The question here is which thickness of a hydrogen-capped film with (10-10) faces gives SiC (wurtzite) a band gap of 2.651 eV, within 0.040 eV. We calculate the band gap with PBE, using SIESTA 5.4.2. Only the settings 5.4, 8, 10.7 and 13.4 Å are open to us for calculations.

We begin with a run at 8 Å, which gives 3.006 eV.

Because the result is too high and one run gives no direction, we add a run at 5.4 Å, which yields 3.468 eV.

The direction of the last step is wrong, so we go to the other side, to 10.7 Å, where the result is 2.773 eV.

The last step goes in the right direction but not far enough, so we move on to 13.4 Å. This gives 2.642 eV.

This meets the target of 2.651 eV within the tolerance, and the search finishes after four runs.